## Finding the pressure that gives Al4Sb2AsP (Pmm2) a chosen lattice parameter a

For Al4Sb2AsP (Pmm2), the pressure is varied until the lattice parameter a reaches 4.10 Å within 0.01 Å, with each run calculated by PBEsol in VASP. The choice is limited to 0, 2, 4 and 8 GPa, because runs were possible only at these settings.

Starting at 0 GPa gives a value of 4.15 Å. Up to this point the value was too high. It is known that pressure usually shortens the lattice parameters, so the search moved to 2 GPa and obtained 4.11 Å. The result lies close enough to 4.10 Å to count as a match, and the search stopped here.